## Searching over the share of Ga replaced by Al for a wanted volume per atom of Hf2Ga (I4/mcm)

Here we search for the share of Ga replaced by Al that gives Hf2Ga (I4/mcm) a volume per atom of 19.85 Å³, to within 0.03 Å³. The calculations are done with SevenNet-l3i5, using SevenNet. Before we look for an answer, keep in mind that calculations can only be run at a fixed set of settings, namely 0, 25, 50, 75 and 100 %.

The search starts at 25 %, where the result is 19.96 Å³. So far the value is too high. To learn which way to move, we need a second point, and we take it at 75 %. The result is 20.23 Å³. If we draw a straight line through the last two results, it meets the target at roughly 5 %. We take the closest available setting, 0 %, and get 19.87 Å³. That result lies within the tolerance, and we can stop here. The search took three runs.